The goal is a density of 13.499 g/cm³ for Co2NiPt (P4/mmm), give or take 0.020 g/cm³. The question is what biaxial strain in the (001) plane gets there. We use PBEsol calculations in VASP 6.6.1 to find out. Runs were possible at a fixed set of settings only. These were -2.4, -1.6, -0.8 and 0 %.

At 0 %, the calculation gives 13.192 g/cm³. It is known that stretching a crystal usually lowers its density. With the value too low, the search turns to -1.6 %. The result there is 13.402 g/cm³. A linear estimate puts the target at roughly -2.34 %. We try -2.4 %, the nearest setting, and get 13.509 g/cm³. This is close enough to the target of 13.499 g/cm³. The search stops after three runs.